Setting the change in volume per atom of MgZnO2 (C2/m) by pressure

Target: a change in volume per atom of -3.86 % for MgZnO2 (C2/m), tolerance 0.20 %. Variable: pressure. Calculations: rigid-ion Morse in LAMMPS 22 Jul 2025. Only the settings 2.5, 5, 7.5 and 10 GPa can be run.

The search starts at 2.5 GPa, which gives -1.34 %.
The first run used an end setting of the range and the result was too high. Only settings on one side remain. The next run uses 5 GPa, which gives -2.58 %.
The last two runs, joined by a straight line, give an estimate of about 7.6 GPa. The next run is at 7.5 GPa, the nearest setting available, and gives -3.73 %.
This is within tolerance of the target, and the search ends.